### Selection of a crystal with a given formation energy from crystals of space group C2

The question is which of 12 crystals of space group C2 has a formation energy equal to −2.5154 eV/atom to within 0.0800 eV/atom. Candidates are calculated one after another with PBEsol, using VASP. The candidates and their volume per atom, as obtained in earlier calculations:

| candidate | volume per atom (Å³) |
|---|---|
| GePb2O6 | 13.2 |
| Cd2Ge2Bi2AsP | 28.3 |
| AlGa2In2As5 | 24.8 |
| Ta3NbGa4O16 | 10.6 |
| Al3InCu2Au2Te8 | 28.9 |
| Na4SiCS6 | 21.5 |
| Zn3Si2GeP6 | 19.0 |
| MgZn2Cd3O6 | 13.9 |
| Li2Ga2Se3S | 22.2 |
| LiV2BiO7 | 13.7 |
| SiSnSe4 | 30.6 |
| TiGeO4 | 20.6 |

Among crystals of space group C2, a larger volume per atom has mostly gone with a higher formation energy in earlier results. The next candidate is chosen on this basis.

Starting with SiSnSe4, the calculation yields a formation energy of −0.2467 eV/atom. To lower the result, MgZn2Cd3O6 is chosen, whose volume per atom is smaller (13.9 Å³). Its value is −1.4317 eV/atom. The value is too high. GePb2O6, with its smaller volume per atom of 13.2 Å³, is calculated next and yields −1.1168 eV/atom. GePb2O6 moves the result in the wrong direction. The rule based on volume per atom does not hold in this case, and the search is continued. To lower the result, Ta3NbGa4O16 is chosen, whose volume per atom is smaller (10.6 Å³). Its value is −2.5077 eV/atom. The result agrees with the target of −2.5154 eV/atom within the tolerance. This crystal is therefore the one sought, found after four runs.